This record covers a search among 15 crystals that contain yttrium for a density of 5.2 g/cm³ within 0.2 g/cm³. The density of each candidate was calculated individually, using PBEsol in VASP. The mean atomic mass was known for each candidate in advance:

```
candidate,mean atomic mass (u)
YTl (CsCl type),147
Y3Te2Se (P-3m1),100
YP (CsCl type),60
Ca3Y (Fm-3m),52
YFeS2 (I222),52
YC2 (I4/mmm),38
YCuCl4 (P4/mmm),49
YSb (rock salt),105
YAlNi (P-62m),58
YRu2Si2 (I4/mmm),69
Y2CF2 (P-3m1),46
KYSe2 (P4/mmm),71
YSe2 (fluorite),82
YCuCl4 (I-4),49
CaY (C2/m),64
```

The choice was guided by earlier results for crystals that contain yttrium, among which a higher mean atomic mass mostly went with a higher density.

1. Run one was done for Y3Te2Se and gave 6.3 g/cm³.
2. Since the value exceeded the target, YSe2 was chosen for its lower mean atomic mass of 82 u. The result was 5.3 g/cm³.

The requirement was met, and no further crystals were examined.